**Searching crystals of space group P4/mmm that contain nitrogen for a given minimum direct gap**

The aim is to find, among 11 crystals of space group P4/mmm that contain nitrogen, a crystal whose minimum direct gap is 0.378 eV to within 0.040 eV. Candidates were calculated one after another using PBEsol in VASP 6.6.1.

For every candidate, the mean atomic mass is known beforehand and given below.

```
candidate  mean atomic mass (u)
Mg6SbPN2                   32.7
YMgNO                      35.8
SrCa2PN                    42.6
Li5GaTeN2                  28.9
Sr6SiSN2                   61.4
Y3InN4                     54.7
YAlN2                      36.0
Sc2GaInN4                  41.3
GaAlN2                     31.2
Sc3InN4                    38.2
Mg3BN3                     18.0
```

The selection is guided by earlier results for crystals of space group P4/mmm that contain nitrogen: in these, a higher mean atomic mass mostly goes with a smaller minimum direct gap.

1. The value obtained for YAlN2, the starting candidate, is 0.501 eV.
2. To lower the result, a candidate with a higher mean atomic mass is needed. Sc2GaInN4, at 41.3 u, gives 0.587 eV.
3. Contrary to the rule of thumb, the result for Sc2GaInN4 moved away from the target, so the mean atomic mass is evidently not the only factor. The search continues. As the result exceeds the target, the search moves to a higher mean atomic mass. The next candidate, Y3InN4 (54.7 u), yields 0.393 eV.

Since the value is within the tolerance, this crystal is identified as the one sought, and no further candidates need to be examined.